Search over biaxial strain in the (001) plane for a target mean nearest-neighbour distance of NbC (rock salt)

For NbC (rock salt), the question is which biaxial strain in the (001) plane gives a mean nearest-neighbour distance of 2.1846 Å within 0.0030 Å. Each run is a PBEsol calculation in GPAW. The entries for this crystal cover -2.4, -1.6, -0.8 and 0 % and no other settings.

First run: 0 %, giving 2.2215 Å. So far the value is too high. It is known that stretching a crystal usually moves its atoms apart. Accordingly -0.8 % is tried next and yields 2.2037 Å.

The last two results, joined by a straight line, point to about -1.66 %. At -1.6 %, the nearest setting, the result is 2.1859 Å. This is within the tolerance of the target, and the search ends after three runs.